Candidates among silver-doped crystals with a prescribed substitution energy

Among 12 silver-doped crystals, a crystal with a substitution energy of 3.04 eV, within 0.30 eV, is sought. Calculations with PBE in the unnamed code are carried out for one candidate after another. The distance to the site's neighbours of each candidate, known from earlier calculations, is listed in the following table.

| candidate | crystal structure | defect | mean distance to neighbours (Å) |
|---|---|---|---|
| TiPt | Pmma | Ag-doped, cell of 32 atoms | 2.85 |
| FeNi4 | I4/m | Ag-doped, cell of 30 atoms | 2.59 |
| MgZn5O6 | Cm | Ag-doped, cell of 36 atoms | 2.24 |
| CdSO4 | Pmn2_1 | Ag-doped, cell of 24 atoms | 2.42 |
| ZnHg2Te3 | C2 | Ag-doped, cell of 24 atoms | 2.73 |
| AlCuSiSe4 | Ama2 | Ag-doped, cell of 42 atoms | 2.61 |
| CoSi | CsCl type | Ag-doped, cell of 32 atoms | 2.56 |
| MgRuSn4 | I4/mcm | Ag-doped, cell of 24 atoms | 2.99 |
| TiTa2NbC4 | R3m | Ag-doped, cell of 32 atoms | 2.34 |
| LuScPt2Bi2 | R3m | Ag-doped, cell of 24 atoms | 2.93 |
| FeNi6Pt | P4/mmm | Ag-doped, cell of 32 atoms | 2.61 |
| Si3SnO8 | Immm | Ag-doped, cell of 48 atoms | 2.05 |

The choice was guided by earlier results for silver-doped crystals, in which the substitution energy is mostly lower where the distance to the site's neighbours is larger.

1. The first candidate is Ag-doped TiTa2NbC4, and its substitution energy comes out as 7.23 eV.
2. A crystal with a larger distance to the site's neighbours is required, as the last value is too high. Ag-doped ZnHg2Te3, whose distance to the site's neighbours is 2.73 Å, yields 0.48 eV.
3. A straight line through the last two results puts the target at a distance to the site's neighbours of about 2.58 Å. Of the remaining candidates, Ag-doped FeNi4 comes closest with 2.59 Å, and it gives 1.15 eV.
4. The last value lies below the target. Moving to a smaller distance to the site's neighbours, Ag-doped CdSO4 (2.42 Å) is calculated, and 2.96 eV is obtained.

The target of 3.04 eV is matched within the tolerance by this crystal, and the search was closed after four runs.